Using PET-MAD-S 1.6 in UPET, I search for the pressure at which the mean nearest-neighbour distance of AlBSbP (P3m1) equals 2.138 Å, within 0.003 Å. The settings at which I am able to carry out runs are 0, 3, 6, 9 and 12 GPa.

A run at 0 GPa comes first, and it yields 2.158 Å. My result is too high at this point. Since pressure usually brings the atoms closer together, the next setting should be 6 GPa. It gives 2.119 Å. A linear estimate based on the last two runs gives about 3.1 GPa. Since 3 GPa is the nearest setting available, I run it and find 2.137 Å. That is close enough to the target of 2.138 Å, and I stop after three runs.

The following table gives all of these runs in the order in which I made them.

```
pressure (GPa)  mean nearest-neighbour distance (Å)
0                                             2.158
6                                             2.119
3                                             2.137
```